Which shear strain between [1-100] and [11-20] gives SiC (wurtzite) the wanted band gap

At which shear strain between [1-100] and [11-20] does the band gap of SiC (wurtzite) reach 2.502 eV, within 0.010 eV? We answer this with r2SCAN+D4 calculations in the unnamed plane-wave code. Calculations can be done at 0, +1.5, +3 and +4.5 % only, which sets the resolution of the answer.

A first run at 0 % yields 2.643 eV. Run one was made at the edge of the available settings. Its value was too high, which leaves settings on one side only. Setting +1.5 % comes next and gives 2.575 eV. Drawing a straight line through the last two points gives about +3.1 %. The nearest setting we can use, +3 %, yields 2.504 eV. That meets the target of 2.502 eV within the tolerance. The search ends after three runs.